### Finding the strain along [110] under uniaxial stress at which Mg2Pb (antifluorite) reaches a wanted volume per atom

We look for the strain along [110] under uniaxial stress at which Mg2Pb (antifluorite) has a volume per atom of 26.396 Å³ (to within 0.030 Å³), using PBEsol in VASP 6.6.1. Runs can be performed at -2, -1, 0, +1 and +2 %, but not at any intermediate setting.

At +2 %, the first result is 26.798 Å³. Given that stretching a crystal usually gives it more volume, we step from a result that is too high to +1 %. There we find 26.660 Å³. Fitting a straight line to the last two runs gives about -0.9 %. Running at -1 %, the nearest setting, yields 26.412 Å³. The result falls within the tolerance, and no further runs are needed.